Which of 8 crystals that contain mercury has a density of 5.865 g/cm³, within 0.100 g/cm³? To find out, we calculate the density with r2SCAN in VASP 6.6.1, one candidate at a time. The table below gives the mean atomic mass, which is known for all candidates:

\begin{tabular}{lr}
\hline
candidate & mean atomic mass (u) \\
\hline
Zn3CdHgS5 (R3m) & 66.9 \\
HgCdTe2 (Cm) & 142.1 \\
NaAlHg2S4 (I-42m) & 72.4 \\
MnHgSi (half-Heusler) & 94.5 \\
Zn5HgSe6 (Pm) & 83.4 \\
Cd7HgSe8 (P3m1) & 101.2 \\
Hg3Se2S (P3m1) & 132.0 \\
Hg7SeS6 (Imm2) & 119.7 \\
\hline
\end{tabular}

Among crystals that contain mercury, a higher mean atomic mass has mostly gone together with a higher density in earlier results. That helps decide which candidate to try. We start with Hg7SeS6, which comes out at 7.459 g/cm³. The result is above the target, so we turn to a crystal with a lower mean atomic mass, namely Zn5HgSe6 (83.4 u), which gives 5.828 g/cm³. This crystal fits the target of 5.865 g/cm³, and the search ends here.